### Adjusting the lattice parameter a of Ca (fcc) by varying the share of Ca replaced by Ag

This section shows how the share of Ca replaced by Ag needed for a lattice parameter a of 4.43 Å in Ca (fcc) can be found by calculation. We accept a deviation of 0.07 Å and use PBE in VASP 6.6.1. Only the settings 0, 25, 75 and 100 % are available for the calculations.

To begin with, we try 0 %, and the result is 5.53 Å. Since the first run sat at the edge of the available settings and its value was too high, the remaining settings all lie on one side. Of these, 25 % is tried next and gives 5.06 Å. Assuming a straight line through the two most recent points, we expect the target at about 59 %. The run at 75 %, the nearest available setting, gives 4.40 Å. Since this value is close enough to the target of 4.43 Å, the search is complete. It took three runs.